The task was to find, among 10 crystals that contain tin, one whose formation energy was -1.85 eV/atom within 0.09 eV/atom. Candidates were calculated one at a time with PBE in the unnamed code. The table below lists the volume per atom of each candidate from earlier calculations.

| candidate | volume per atom (Å³) |
|---|---|
| Sr2TiSnO6 (P4/mmm) | 13.0 |
| SiSn2Pb5 (R3m) | 38.9 |
| SiGe3Sn2 (Cmc2_1) | 26.9 |
| VSn2 (Fddd) | 20.5 |
| AlSn (C2/m) | 23.3 |
| ZrGe3Sn2O9 (P-3m1) | 14.2 |
| Pt2SiSn (Pmc2_1) | 18.1 |
| SiGe3Sn3C (R3m) | 23.9 |
| Ba2RuSnO6 (Fm-3m) | 13.9 |
| HgSnPb4S6 (P-3m1) | 25.8 |

We relied on a trend seen earlier for crystals that contain tin, where those with a larger volume per atom mostly also had a higher formation energy.

We started with SiGe3Sn2, which gave 0.05 eV/atom. This was too high, so the next candidate had a smaller volume per atom: Sr2TiSnO6, at 13.0 Å³. It gave -2.64 eV/atom. The linear estimate pointed to a volume per atom of about 17.1 Å³. Among the remaining candidates, Pt2SiSn was nearest with 18.1 Å³, and it gave -0.52 eV/atom. A straight line through the last two results put the target at a volume per atom of about 14.9 Å³. Of those left, ZrGe3Sn2O9 came nearest, at 14.2 Å³, and gave -1.41 eV/atom. Too high: the next choice was Ba2RuSnO6, whose volume per atom was smaller at 13.9 Å³. The result was -1.90 eV/atom. It met the target of -1.85 eV/atom, so no further crystals were examined.